# Finding a target substitution energy among point defects in crystals that contain zinc

Question for this entry: which of the 14 point defects in crystals that contain zinc reaches a substitution energy of 2.98 eV (within 0.30 eV)? Each candidate gets its own PBEsol calculation in VASP 6.6.1.

Here is the change in volume per atom of each candidate, as known from earlier work:

```
candidate   crystal structure                      defect  change in volume (%)
Mg2Zn2Se3S               P3m1   N-doped, cell of 32 atoms                  −3.2
MgZnO2                   P3m1  Ag-doped, cell of 36 atoms                   1.6
Li6ZnCd                  R-3m  Au-doped, cell of 32 atoms                  −1.9
ZnCdSiGeO6                 R3  Al-doped, cell of 40 atoms                  −1.3
ScZnAlO4                  R3m  Sn-doped, cell of 28 atoms                   4.6
ZnGa2O4                spinel  Au-doped, cell of 28 atoms                   2.9
ZnSe                 wurtzite  Cl-doped, cell of 36 atoms                   1.3
ZnCdW2O8                   P2   V-doped, cell of 24 atoms                  −2.1
MgZnSi2O6                  R3  Bi-doped, cell of 40 atoms                   7.7
MgZnCd2S4                P3m1  Sb-doped, cell of 32 atoms                   2.7
NaZnH3       cubic perovskite  Mg-doped, cell of 40 atoms                  −0.5
Mg3ZnS4                 P-6m2  Li-doped, cell of 32 atoms                   0.4
Zn2Cd2SeS3               P3m1  Hg-doped, cell of 32 atoms                   1.7
NbZn3              Cu3Au type  Cd-doped, cell of 32 atoms                   1.4
```

Among point defects in crystals that contain zinc, a larger change in volume per atom has mostly gone with a higher substitution energy in earlier results, so I let that guide the choice. First run: Cl-doped ZnSe, with a substitution energy of 1.16 eV. Below target. Next candidate: Au-doped ZnGa2O4, change in volume per atom 2.9 %, which is larger. It gives 5.24 eV. The last two results point, along a straight line, to a change in volume per atom near 2.0 %. I ran Hg-doped Zn2Cd2SeS3, whose change in volume per atom is 1.7 %, and got 1.13 eV. A straight line through the last two results puts the target at a change in volume per atom of about 2.2 %. Among those left, Sb-doped MgZnCd2S4 comes nearest (2.7 %), and it gives 2.69 eV. This is within tolerance, so the search ends here after four runs.